This entry documents a search among 10 crystals of two elements for a minimum direct gap of 2.6 eV (tolerance 0.1 eV), evaluating candidates individually with r2SCAN in VASP 6.6.1. All calculations start from structures previously relaxed with PBE.

For every candidate, the mean atomic mass is available in advance, as shown here.

\begin{tabular}{lr}
\hline
candidate & mean atomic mass (u) \\
\hline
ZnS (P6\_3mc) & 48.72 \\
SnO2 (Cc) & 50.24 \\
MgS (rock salt) & 28.18 \\
WO3 (ReO3 type) & 57.96 \\
SiO2 (C222\_1) & 20.03 \\
ZnTe (wurtzite) & 96.49 \\
SiGe (R-3m) & 50.36 \\
Si5Sn3 (Pm) & 62.07 \\
CaO (rock salt) & 28.04 \\
LaCl3 (P6\_3/m) & 61.31 \\
\hline
\end{tabular}

In earlier results for crystals of two elements, the minimum direct gap was mostly smaller when the mean atomic mass was higher. This tendency is used to select among the candidates. Calculated first, SiO2 has a minimum direct gap of 6.2 eV. As the result exceeds the target, the next candidate should have a higher mean atomic mass. Si5Sn3, with 62.07 u, yields 0.3 eV. A straight line through the last two results puts the target at a mean atomic mass of about 45.68 u. Of the remaining candidates, ZnS comes nearest (48.72 u) and gives 2.6 eV. With this result the target of 2.6 eV is met within the tolerance, and this crystal is therefore the answer.